The question addressed here is at which biaxial strain in the (001) plane the volume per atom of Al3GaSb2As2 (Cmm2) comes to 26.4 Å³ within 0.1 Å³. Calculations with PET-OMAD-S in UPET provide the answer. Runs can be carried out at 0, +1.2, +2.4 and +3.6 %, and at no other setting.

The first run, at 0 %, gives 25.8 Å³.

The value obtained so far is too low. Since stretching a crystal usually gives it more volume, the next run uses +2.4 %, which gives 26.4 Å³. The target of 26.4 Å³ is thereby met within the tolerance, and the search ends after two runs.